### Searching crystals of space group P-4m2 that contain germanium for a given bulk modulus

Among 13 crystals of space group P-4m2 that contain germanium, we look for one with a bulk modulus within 4 GPa of 161 GPa. Calculations with PET-OMat-S in UPET 0.3.1 are run for one candidate at a time. For each candidate the volume per atom is already known from earlier calculations:

| candidate | volume per atom (Å³) |
|---|---|
| Si14GePb | 21.6 |
| Ge3Pb | 28.5 |
| Sc2Au2GeSn | 21.9 |
| Si4GeC3 | 12.6 |
| Hf2SiGeSe2 | 18.6 |
| Nb5MnGe2 | 16.3 |
| Li2Ga2SiGe | 17.4 |
| Ti2Pt2SiGe | 17.5 |
| Si2GeC | 15.4 |
| HfGe2Sn | 29.7 |
| Zr2NiPtGe2 | 18.5 |
| GeSnPbC | 24.1 |
| CrAl2FeGe2 | 15.0 |

The choice is guided by earlier results for crystals of space group P-4m2 that contain germanium, in which a larger volume per atom mostly comes with a lower bulk modulus.

The search starts with Zr2NiPtGe2, which gives 140 GPa. This is too low, so the next candidate should have a smaller volume per atom: Nb5MnGe2, with 16.3 Å³. It gives 164 GPa. This is the crystal we were looking for, so the search ends here.